The question here is what share of Se replaced by Te brings the lattice parameter a of In4Se3S (Pm) to 7.0140 Å, to within 0.0200 Å. Calculations with MACE-MPA-0+D3(BJ) in MACE answer it. The runs are limited to the following settings: 0, 33.3, 66.7 and 100 %.

At 100 % the result is 7.2738 Å.

The value from the first run is too high, and that run used the end setting of the range. So the only settings worth trying are on the opposite side. With 33.3 % the result is 7.0187 Å. So 33.3 % it is, with 7.0187 Å, close enough to 7.0140 Å. That took two runs.